We want to find the pressure at which La2ScAlO6 (P4/mmm) has a lattice parameter c of 7.795 Å, give or take 0.003 Å. To find it, we run SevenNet-0 in SevenNet. Runs exist for 0, 1.5, 3 and 4.5 GPa. Those are the only settings we can pick from.

The first run, at 3 GPa, gives 7.777 Å. The current value is too low. It is known that pressure usually shortens the lattice parameters. Following that, the next setting is 0 GPa, with a result of 7.817 Å. A linear estimate from the last two points puts the target near 1.7 GPa. So we go to 1.5 GPa, the closest available setting, and get 7.797 Å. So the result falls within the tolerance, and the search is finished after three runs.